At which pressure does KLaS2 (R-3m) attain a c-axis lattice thermal conductivity at 300 K of 4.4 W/(m K), within 0.1 W/(m K)? PET-OMat-S calculations in UPET 0.3.1 address this. Runs are available at 0, 1.5, 3 and 4.5 GPa and at no intermediate values.

At 0 GPa, the initial calculation yields 1.6 W/(m K). Here the first setting, taken from one end of the range, gave too low a result. Consequently, the search moves to 1.5 GPa, which gives 2.4 W/(m K). Linear estimation from the last two points suggests about 5.3 GPa, so 4.5 GPa is run next, yielding 4.4 W/(m K). Since this matches the target of 4.4 W/(m K) within the tolerance, no further runs are needed.